### Search for a specified lattice parameter a in crystals of space group Pmn2_1 that contain sulfur

The aim is to find, among 9 crystals of space group Pmn2_1 that contain sulfur, one whose lattice parameter a equals 3.87 Å within 0.03 Å. Candidates are calculated one at a time with rev-vdW-DF2, using Quantum ESPRESSO. For each candidate, the mean atomic mass is available in advance, as listed below.

| candidate | mean atomic mass (u) |
|---|---|
| GePbSeS | 97.72 |
| MoSO6 | 28.00 |
| Sn2SeS | 87.11 |
| GeSnS2 | 63.86 |
| Ge2SeS | 64.07 |
| WSnS4 | 71.80 |
| Mo2Se3S | 76.81 |
| SnS | 75.38 |
| GeSnSeS | 75.59 |

Earlier results for crystals of space group Pmn2_1 that contain sulfur link a higher mean atomic mass to a larger lattice parameter a in most cases, and the candidates are chosen accordingly.

The first candidate is GePbSeS, with a calculated lattice parameter a of 4.07 Å. This is above the target, so a crystal with a lower mean atomic mass is next: Sn2SeS, with 87.11 u. It gives 4.12 Å. Against the rule of thumb, Sn2SeS leads away from the target, indicating that the mean atomic mass alone does not decide the result. We continue the search. To lower the result, we select SnS, with a lower mean atomic mass of 75.38 u. Its value is 4.12 Å. Being above the target, the result calls for a lower mean atomic mass. The next candidate, GeSnS2 at 63.86 u, gives 3.85 Å. The search is thus complete after four runs, with this crystal as the result.